Calculations with PBE in VASP 6.6.1 were run one candidate at a time to find which of 13 films with (111) faces had a work function of 3.89 eV, within 0.05 eV. We started from the mean nearest-neighbour distance of the candidates, which earlier calculations had already provided, as given below.

```
candidate,crystal structure,film,mean nearest-neighbour distance (Å)
Au3Pd(111),Cu3Au type,4.7 Å,2.8431
AuBi2(111),fluorite,8.2 Å,3.0366
Ni3Pt(111),Cu3Au type,6.3 Å,2.5410
HfRh3(111),Cu3Au type,4.5 Å,2.6465
Rh(111),fcc,4.4 Å,2.6494
Co5Ni2(111),–,"14 Å, Ni at the surface",2.4720
Al(111),fcc,7.0 Å,2.8507
Pd3Sn(111),Cu3Au type,9.3 Å,2.8179
Co5Rh2(111),–,"14 Å, Rh at the surface",2.4855
Cd2AgAu(111),–,"7 Å, Cd at the surface",2.9270
Zr3Al(111),Cu3Au type,5.1 Å,2.9293
Ir2P(111),antifluorite,16.1 Å,2.4036
Co(111),fcc,4.1 Å,2.3915
```

We used a trend seen in earlier results for films with (111) faces: a larger mean nearest-neighbour distance mostly went with a smaller work function.

The first candidate was Ir2P(111), whose work function came out at 5.01 eV.

Because the last result was too high, Al(111), with a larger mean nearest-neighbour distance of 2.8507 Å, was calculated next and gave 3.87 eV.

This was the crystal we had been looking for, and the search ended there.